There are 12 oxygen vacancies to choose from. The target is a defect formation energy of 5.82 eV, with a tolerance of 0.10 eV. The candidates are calculated one after another with PBE in VASP.

The table below lists the maximum shift of a host atom of each candidate. These values come from earlier calculations.

\begin{tabular}{lrrr}
\hline
candidate & crystal structure & defect & max. shift of a host atom (Å) \\
\hline
Sr2TiTaO6 & P4/mmm & O vacancy (next to 1 Ta and 1 Ti), cell of 29 atoms & 0.152 \\
Si2GeSnO8 & Cmm2 & O vacancy (next to 1 Ge and 2 Si), cell of 23 atoms & 0.545 \\
MgZn4O5 & Cm & O vacancy (site 2 of 5), cell of 29 atoms & 0.256 \\
Mg4SiGeO8 & Ima2 & O vacancy (site 5 of 6), cell of 27 atoms & 0.035 \\
ZrHf2TiO8 & Cmm2 & O vacancy (site 2 of 4), cell of 23 atoms & 0.134 \\
TiGeO4 & P-42\_1m & O vacancy (next to 2 Ge and 1 Ti), cell of 23 atoms & 0.372 \\
Ca4Al6O13 & I-43m & O vacancy (4-fold site), cell of 45 atoms & 0.131 \\
Li4TiO4 & Cmcm & O vacancy (site 2 of 2), cell of 35 atoms & 0.171 \\
Ta2O5 & Cmmm & O vacancy (site 1 of 3), cell of 27 atoms & 0.203 \\
CsLiSO4 & P6\_3 & O vacancy (5-fold site), cell of 27 atoms & 0.291 \\
GeSnO4 & Cmmm & O vacancy (next to 2 Ge and 1 Sn), cell of 23 atoms & 0.770 \\
Mg5ZnO6 & P-6m2 & O vacancy (site 1 of 4), cell of 35 atoms & 0.057 \\
\hline
\end{tabular}

Among oxygen vacancies, a larger maximum shift of a host atom mostly goes with a lower defect formation energy. This is known from earlier results. It helps us choose the next candidate.

The first crystal to be calculated is the O vacancy in GeSnO4. It gives 3.46 eV. The result falls short of the target. The next crystal needs a smaller maximum shift of a host atom. The O vacancy in TiGeO4 fits this with 0.372 Å. Its result is 3.93 eV. Since the value is too low, the search moves to a smaller maximum shift of a host atom. The next candidate is the O vacancy in Mg5ZnO6, with 0.057 Å. It gives 6.33 eV. Following a linear estimate, the target should lie at a maximum shift of a host atom of about 0.124 Å. No remaining crystal is closer to this than the O vacancy in Ca4Al6O13, at 0.131 Å. Its result is 5.89 eV. The result lies within the tolerance. This crystal is the answer, found after four runs.